At which biaxial strain in the (001) plane does the mean nearest-neighbour distance of CuPb2TeO6 (I4/m) reach 2.0863 Å, within 0.0006 Å? Answered by PBEsol calculations in the unnamed plane-wave code. The settings are limited to -1, 0, +1 and +2 %.

Run 1, at 0 %, gives 2.0933 Å. Value too high. Because stretching a crystal usually moves its atoms apart, the search moves to -1 %. Result: 2.0867 Å. This is within tolerance, and the search ends after two runs.